The task is to find the pressure that brings the minimum optical phonon frequency of SnO2 (rutile) to 65.85 cm⁻¹, within 4.00 cm⁻¹, with PBEsol calculations in GPAW 26.7.0. No settings other than 0, 4, 8 and 12 GPa were accessible to the calculations.

The initial run at 0 GPa yields 103.86 cm⁻¹. The first run, at the extreme end of the available settings, gives a value above the target, so only the settings on one side remain. The next is 4 GPa, which gives 85.12 cm⁻¹. Drawn through the last two runs, a straight line meets the target at about 8.1 GPa. The next run is at 8 GPa, the nearest setting, and gives 63.10 cm⁻¹. This lies within the tolerance, and the search ends after three runs.